### How thickness of a hydrogen-capped film with (001) faces controls the minimum direct gap of Si (diamond)

At what thickness of a hydrogen-capped film with (001) faces does the minimum direct gap of Si (diamond) reach 1.32 eV, within 0.05 eV? Calculations with optB88-vdW in CP2K 2026.2 answer this. Before these calculations, the crystal structures had been relaxed with another method, PBE. Only a limited set of settings is available. It consists of 5.5, 9.6, 13.7 and 17.8 Å.

The first run, at 17.8 Å, gives 1.17 eV. At the end of the range, the first run gave a value that is too low. That leaves settings on one side only. Next is 9.6 Å, which gives 1.59 eV. One side of the target is at 9.6 Å, the other at 17.8 Å. The run at 13.7 Å, between them, gives 1.29 eV. Close enough. The target of 1.32 eV is reached, and the search ends after three runs.